## Finding the pressure at which SiO2 (P3_221) reaches a given minimum direct gap

Our task is to locate the pressure that brings the minimum direct gap of SiO2 (P3_221) to 7.23 eV, within 0.04 eV, by means of r2SCAN calculations in the unnamed code. The admissible settings for a run are -2, -1, 0, 0.9, 2.1, 4.5, 9 and 30 GPa. No other values can be treated.

Starting at 9 GPa, we obtain 7.33 eV. This value is too high. One run alone cannot show which way to go, so we next calculate at 0.9 GPa, with the result 6.96 eV. The runs at 0.9 GPa and 9 GPa bracket the target. A calculation at 4.5 GPa, between these two, gives 7.15 eV. The search ends without a suitable setting. The results for 4.5 GPa and 9 GPa, which are adjacent settings, lie on either side of 7.23 eV, yet neither is within the tolerance. Of the two, 4.5 GPa comes closest, giving 7.15 eV. Interpolating linearly between them, one would reach the target at about 6.50 GPa.

We now collect the runs described above in a single table, keeping the order in which they were made.

\begin{tabular}{lr}
\hline
pressure (GPa) & minimum direct gap (eV) \\
\hline
9 & 7.33 \\
0.9 & 6.96 \\
4.5 & 7.15 \\
\hline
\end{tabular}